### Search over strain along [100] under uniaxial stress for the target maximum atomic spin moment of FeCoB2 (Amm2)

Objective: find the strain along [100] under uniaxial stress at which the maximum atomic spin moment of FeCoB2 (Amm2) reaches 0.81 μB, within 0.01 μB. Method: LDA calculations in SIESTA 5.4.2. Structures: relaxed in advance with PBE, not with the method used for these values. Calculations can be carried out for -2, -1, 0, +1 and +2 % only, and at no other setting.

At 0 %, the first result is 0.86 μB. This is above the target. One run does not show which direction to go, so a second run is made at +1 %. It gives 0.81 μB. This satisfies the tolerance, so no further runs are needed. Total: two runs.